Calculations with PET-OMat-S+D3(BJ) in UPET were made, one candidate at a time, to find which of 10 crystals of space group Cmmm that contain nitrogen reached a density of 4.61 g/cm³, within 0.08 g/cm³.

The search made use of the mean atomic mass, known for every candidate, as listed in the following table.

| candidate | mean atomic mass (u) |
|---|---|
| Sc3InN4 | 38.2 |
| YScInN3 | 48.5 |
| Y3InN4 | 54.7 |
| Ga3InN4 | 47.5 |
| Al7InN8 | 26.0 |
| Al7GaN8 | 23.2 |
| ScAlN2 | 25.0 |
| Al3InN4 | 31.5 |
| Sc4AlInN6 | 33.8 |
| YAl7N8 | 24.4 |

For crystals of space group Cmmm that contain nitrogen, a higher mean atomic mass had mostly coincided with a higher density in earlier results, so candidates were selected with this in mind. For the first candidate, Sc4AlInN6, the calculation gave a density of 5.07 g/cm³. This was too high, so a crystal with a lower mean atomic mass was tried next: Al3InN4, with a mean atomic mass of 31.5 u. It gave 5.57 g/cm³. Against the rule of thumb, the result for Al3InN4 lay further from the target than before. The mean atomic mass therefore did not account for everything, and the search proceeded. Since the result was too high, the next candidate was chosen with a lower mean atomic mass. This was Al7GaN8 (23.2 u), which gave 4.60 g/cm³. This crystal therefore matched the target of 4.61 g/cm³, and the search was complete after three runs.